We look for the pressure that gives ZrMoN2 (P-3m1) a Fermi velocity of 3.49 ×10⁵ m/s, within 0.01 ×10⁵ m/s. Each run is a PBEsol calculation in VASP 6.6.1. Pick the setting from this list: 0, 2.5, 5 and 7.5 GPa. Other values cannot be run.

The search starts at 7.5 GPa, with a result of 3.58 ×10⁵ m/s. The first setting was at the edge of the range. Its result is too high. The remaining settings all lie on one side of it. Next comes 5 GPa, which gives 3.55 ×10⁵ m/s. A straight line through the last two runs reaches the target at about 0.0 GPa. The nearest available setting is 0 GPa. It gives 3.49 ×10⁵ m/s. With 3.49 ×10⁵ m/s at 0 GPa, the target is met. In total we made three runs.